## Exercise: setting the formation energy of Zn2TeSe (P2) by changing the share of Te replaced by S

Using PBEsol in the unnamed plane-wave code, we search for the share of Te replaced by S at which the formation energy of Zn2TeSe (P2) equals −0.379 eV/atom within 0.010 eV/atom. You can only run the calculation at the following settings: 0, 33.3, 66.7 and 100 %.

The first run, at 100 %, gives −0.587 eV/atom. With 66.7 %, the next run gives −0.504 eV/atom. This is the only direction left, because the first run used the last setting at one end of the range and its value was too low. This is an improvement, but not yet enough, so we continue to 0 % and get −0.378 eV/atom. This lies within the tolerance of the target, so no further runs are needed.